# Adjusting biaxial strain in the (001) plane to reach a target density of states near the Fermi level in MnAl (CsCl type)

At which biaxial strain in the (001) plane does MnAl (CsCl type) have a density of states near the Fermi level of 1.023 states/eV per atom, to within 0.006 states/eV per atom? Calculations with PBEsol in VASP 6.6.1 are used to answer this. The available settings are 0, +0.8, +1.6 and +2.4 %, and runs at settings in between are not possible.

At 0 %, the first result is 1.053 states/eV per atom. Starting from an end setting gave a result that is too high. The search therefore proceeds in the one direction left open, to +0.8 %, where the result is 1.024 states/eV per atom. The search is complete after two runs, since the value meets the tolerance.